At which thickness of a film with (001) faces does LaBiO4 (C2/c) attain a band gap of 1.249 eV (tolerance 0.020 eV)? This is addressed with r2SCAN+D3(BJ)-ATM calculations performed in the unnamed plane-wave code. Calculations are available only at the following settings: 4.1, 6.2, 8.3 and 10.3 Å.

The first setting, 10.3 Å, yields 1.121 eV. An extreme setting was tried first. Its result was too low, which leaves only the settings on one side of it. Of these, 6.2 Å is run next and gives 1.246 eV. This agrees with the target within the tolerance. The search ends after two runs.